For AlB2N3 (Cmc2_1), the lattice parameter a depends on pressure. The aim is a value of 2.6785 Å, within 0.0020 Å. The calculations are done with PET-MAD-S 1.6 in UPET. The settings at which a calculation may be performed are restricted to 0, 4, 8, 12 and 16 GPa.

Start at 0 GPa. The result is 2.7258 Å. So far the result was too high. It is known that pressure usually shortens the lattice parameters. That pointed to 4 GPa as the next setting. The run gave 2.7130 Å. A linear estimate from the last two runs points to about 14.8 GPa. The run at 16 GPa is the nearest possible. Its value is 2.6785 Å. This result is within the tolerance. In total the search used three runs.